Among 8 crystals that contain selenium, I looked for one with a band gap of 0.493 eV, within 0.070 eV, calculating one at a time with PBE+D3(BJ) in VASP. For the geometries, I used structures relaxed with PBE.

The mean atomic mass was already known for every candidate, as listed below.

```json
[
  {"candidate": "Sn4Se5S3", "structure": "Cm", "mean atomic mass (u)": 80.5},
  {"candidate": "Li3PSeS3", "structure": "Cm", "mean atomic mass (u)": 28.4},
  {"candidate": "Zn4SeS3", "structure": "P3m1", "mean atomic mass (u)": 54.6},
  {"candidate": "MgCdSe2", "structure": "P3m1", "mean atomic mass (u)": 73.7},
  {"candidate": "Li3PSe4", "structure": "I-42m", "mean atomic mass (u)": 46.0},
  {"candidate": "AgSnTeSe", "structure": "R3m", "mean atomic mass (u)": 108.3},
  {"candidate": "KSbSe2", "structure": "P2/c", "mean atomic mass (u)": 79.7},
  {"candidate": "SeS", "structure": "P4/mmm", "mean atomic mass (u)": 55.5}
]
```

For crystals that contain selenium, previous results suggest that the mean atomic mass and the band gap mostly move in opposite directions. Candidates with a higher mean atomic mass should therefore have a smaller band gap, and I chose on that basis. Starting with AgSnTeSe, I got a band gap of 0.000 eV. The value was below the target. Going to a lower mean atomic mass meant Sn4Se5S3, at 80.5 u, which gave 0.409 eV. A straight line through the last two results puts the target at a mean atomic mass of about 74.8 u. Of the candidates left, MgCdSe2 comes nearest (73.7 u), and it gave 1.311 eV. Drawing a straight line through the last two points suggests a mean atomic mass of roughly 79.9 u. The closest remaining candidate is KSbSe2, at 79.7 u, which gave 1.130 eV. The search has come to an end without a match. Going by the results so far and the rule that guided the search, the crystal we want should have a mean atomic mass between 79.7 u and 80.5 u, but none of the untried candidates falls in that range. The closest I got was Sn4Se5S3, at 0.409 eV.